## Density of LiAl (Fd-3m) as a function of pressure

This section describes a search for the pressure that brings the density of LiAl (Fd-3m) to 1.936 g/cm³, within 0.010 g/cm³. All runs use r2SCAN in VASP 6.6.1. Runs can be carried out at 0, 2.5, 5 and 7.5 GPa only.

The first run, at 0 GPa, gives 1.778 g/cm³. With the value too low, the relation that pressure raises the density determines the side on which to continue. The run at 2.5 GPa returns 1.856 g/cm³. A straight line through the last two runs reaches the target at about 5.1 GPa. The nearest available setting is 5 GPa, which gives 1.933 g/cm³. This is sufficiently close to 1.936 g/cm³, and the search concludes at this point.